## Search over biaxial strain in its plane for a wanted ionisation energy of CdPSe3 (single layer)

The biaxial strain in its plane at which the ionisation energy of CdPSe3 (single layer) reaches 5.58 eV, within 0.01 eV, was determined by calculations with PBEsol in CP2K 2026.2. The settings at which runs are possible are limited to 0, +1, +2 and +4 %.

First, a run at +4 % was made, giving 5.73 eV. Since the first run already used an extreme setting and its value came out too high, the search could only continue in one direction. The next run was made at +2 %, which gave 5.63 eV.

A straight line through the last two results gives about +1.0 % for the target. The nearest available setting is +1 %, which gave 5.58 eV. The target of 5.58 eV is met within the tolerance, so no further runs were needed.